For Ba2N (R-3m), we searched for the biaxial strain in the (0001) plane yielding a density of states near the Fermi level of 0.46 states/eV per atom within 0.01 states/eV per atom, with each run calculated at the r2SCAN level in the unnamed code. Runs can be carried out only at -2.4, -1.2, 0, +1.2 and +2.4 %, with no intermediate settings.

The search starts at 0 % with a result of 0.52 states/eV per atom. This exceeds the target, so a second run at −2.4 % was needed to see which way to proceed, and it gives 0.56 states/eV per atom. From a straight line through the last two points, the target should lie at roughly +3.6 %. The run at +2.4 %, the nearest setting available, yields 0.47 states/eV per atom. This agrees with the target of 0.46 states/eV per atom within the tolerance, and the search therefore ends here.